# Selecting a crystal from crystals that contain barium by its density of states near the Fermi level

This search looks among 9 crystals that contain barium for one whose density of states near the Fermi level is 0.84 states/eV per atom within 0.02 states/eV per atom, calculating candidates one by one with PBEsol in Quantum ESPRESSO 7.5. The volume per atom of each candidate is known from earlier calculations and is listed in the following table.

| candidate | structure | volume per atom (Å³) |
|---|---|---|
| Ba2ScRuO6 | Fm-3m | 13.27 |
| Ba2TaFeO6 | P4/mmm | 13.22 |
| Ba3Ca | Cu3Au type | 54.23 |
| BaVSb2 | I4/mmm | 28.24 |
| BaMoS3 | P6_3/mmc | 21.90 |
| BaRu2P2 | I4/mmm | 19.33 |
| BaHfSb2 | I4/mmm | 30.70 |
| BaSrNb2O6 | Fm-3m | 13.28 |
| Ba2TiMoO6 | Fm-3m | 12.77 |

Previous results for crystals that contain barium suggest that their density of states near the Fermi level mostly rises with the volume per atom, being higher where the volume per atom is larger. This relation guided which candidates were tried.

The search starts with Ba2TiMoO6, for which the density of states near the Fermi level is 0.33 states/eV per atom. To raise the result, we choose a crystal with a larger volume per atom, BaVSb2 at 28.24 Å³, which gives 0.70 states/eV per atom. The straight line through the last two points reaches the target at a volume per atom near 34.09 Å³, and BaHfSb2, whose volume per atom of 30.70 Å³ is closest among those left, yields 0.83 states/eV per atom. That places it within the tolerance, and the search concludes after three runs.